Runs with MACE-MPA-0+D3(BJ) in MACE are used to determine the thickness of a film with (11-20) faces at which ZnGeN2 (R3m) has a mean nearest-neighbour distance of 1.8552 Å, within 0.0010 Å. The settings open to calculation are limited to 4.8, 6.4, 8 and 9.5 Å.

The initial calculation, at 9.5 Å, returns 1.8641 Å.

With the first result too high at an end of the range, only one side of the settings was left to try. Setting 6.4 Å came next and yielded 1.8548 Å.

The result is within the tolerance, and no further runs are needed.